Among 14 crystals of space group P-31m, find one with a static permittivity of 10.04 to within 1.00. Each candidate needs its own PBEsol calculation in VASP. We start from known values. Earlier calculations give the minimum direct gap listed here for each candidate.

```
candidate,minimum direct gap (eV)
PbSb2O6,2.32
Li2ZrF6,6.90
GaSiO3,3.75
In2MoO6,2.08
Li2HfF6,7.74
CaSb2O6,3.14
Li2SnF6,5.18
PbAs2O6,2.59
SnSb2O6,1.44
SrBi2O6,1.55
Al2MoO6,2.20
Nb2PbO6,2.39
HgAs2O6,1.42
GeSb2O6,1.85
```

Earlier work on crystals of space group P-31m helps here. In those crystals, the static permittivity mostly falls as the minimum direct gap rises. So we pick candidates accordingly.

The first candidate is HgAs2O6. Its static permittivity comes out at 13.44. Too high. The next candidate should have a larger minimum direct gap. We take In2MoO6 (2.08 eV), which gives 41.04. This goes the wrong way. In2MoO6 breaks the rule of thumb, which shows that the minimum direct gap alone does not decide. The search continues. A larger minimum direct gap should bring the value down. So we try Li2ZrF6, at 6.90 eV. The result is 9.34. Li2ZrF6 meets the target with 9.34. The search took three runs.